**Finding a wanted band gap among crystals that contain potassium**

The question is which of 8 crystals that contain potassium has a band gap of 5.3 eV, within 0.2 eV. I calculated the band gap for one candidate at a time, with r2SCAN in GPAW 26.7.0. Each candidate's mean atomic mass is already available. I list them below.

```json
[
  {"candidate": "K2GeSnBr6", "structure": "Pm", "mean atomic mass (u)": 75},
  {"candidate": "K3AuSi4", "structure": "Pmmn", "mean atomic mass (u)": 53},
  {"candidate": "CsKH2F4", "structure": "I422", "mean atomic mass (u)": 31},
  {"candidate": "KAgBr2", "structure": "P-3m1", "mean atomic mass (u)": 77},
  {"candidate": "KYSn2O6", "structure": "P4/mmm", "mean atomic mass (u)": 46},
  {"candidate": "KPbP", "structure": "Imma", "mean atomic mass (u)": 92},
  {"candidate": "CsKNa2Se2", "structure": "P-4m2", "mean atomic mass (u)": 63},
  {"candidate": "CsKGeH6O6", "structure": "R3", "mean atomic mass (u)": 23}
]
```

I went by a trend seen in earlier results for crystals that contain potassium. Those with a higher mean atomic mass mostly have a smaller band gap.

I started with KPbP, which gives 0.0 eV.

The value is too low. Next came CsKH2F4, with a lower mean atomic mass of 31 u. That gives 7.3 eV.

The linear estimate from the last two results points to a mean atomic mass near 48 u. The closest remaining candidate is KYSn2O6, with 46 u. Its result is 2.4 eV.

The short answer is that the search found nothing. In total it took three runs. Based on what we computed and on the search rule, the mean atomic mass we need lies between 31 u and 46 u. I went through the candidates we had not tried yet. None of them has a mean atomic mass in that range. The best we got was 7.3 eV, for CsKH2F4.